The share of Pd replaced by Pt is adjusted until the lattice parameter a of PdSe2 (Pa-3) lies within 0.002 Å of 6.228 Å. Each run uses MACE-MPA-0 as implemented in MACE 0.3.16. The available runs cover the settings 0, 25, 50, 75 and 100 %. No other setting can be run.

The search begins at 0 %, which gives 6.258 Å.

The first run was made at an extreme setting. Its result was too high. This left only the settings on one side as candidates. The next choice was 25 %, which gave 6.244 Å.

Following a straight line through the two latest results, the target should lie near 54 %. The run is made at 50 % and yields 6.229 Å.

The target was 6.228 Å, and this result lies within the tolerance. The search therefore ends.